Finding the strain along [100] under uniaxial stress that gives SrHfTiPbO6 (Pmm2) a chosen band gap

For SrHfTiPbO6 (Pmm2), we search for the strain along [100] under uniaxial stress that brings the band gap to 4.01 eV, accepting any result within 0.01 eV. All runs use B3LYP in VASP 6.6.1. Before these calculations, all structures were relaxed with a different method, PBEsol. Runs are available at -3.6, -2.4, -1.2 and 0 % and at no other settings.

We begin at 0 % and obtain 4.08 eV.

With the first run at a limit of the range and its value too high, the remaining choices all lie on one side. The run at −2.4 % yields 4.01 eV.

This is within the tolerance, so the search is complete.